Biaxial strain in the (001) plane required for a target band gap in LiF (rock salt)

The aim is to find the biaxial strain in the (001) plane at which LiF (rock salt) has a band gap of 8.74 eV, to within 0.01 eV. Calculations were performed with PBE using FLEUR. Calculations are available only at the following settings: -0.5, 0, +0.5 and +1 %.

Starting at -0.5 %, the value obtained is 8.89 eV.

The search began at the end of the range of settings. That result exceeded the target, which leaves settings in only one direction. Accordingly, +0.5 % followed, with a result of 8.80 eV.

On a straight line through the last two results, the target lies at approximately +1.17 %. At +1 %, the closest available setting, the value is 8.74 eV.

This value lies within the tolerance of the target, and the search stops after three runs.